### Solution: choosing the shear strain between [100] and [010] that gives ZrTi2Pb3O9 (Pm) its wanted minimum direct gap

Problem: at which shear strain between [100] and [010] does the minimum direct gap of ZrTi2Pb3O9 (Pm) reach 2.14 eV, within 0.01 eV? Calculations with PBEsol in CP2K 2026.2 answer this. All structures come from an earlier relaxation with r2SCAN, a different method. At settings other than 0, +1.5, +3 and +4.5 %, no runs are possible.

A first calculation at +4.5 % yields 2.23 eV. Result of the first run: too high, at an extreme setting. That leaves the settings on one side only. Next: +3 %, which gives 2.19 eV. Drawing a straight line through the last two results puts the target at about +1.1 %, so +1.5 % is run next and gives 2.14 eV. This is within the tolerance, so the search ends here.

The table below collects every run from the steps above, in the order they were carried out.

| strain (%) | minimum direct gap (eV) |
|---|---|
| 4.5 | 2.23 |
| 3 | 2.19 |
| 1.5 | 2.14 |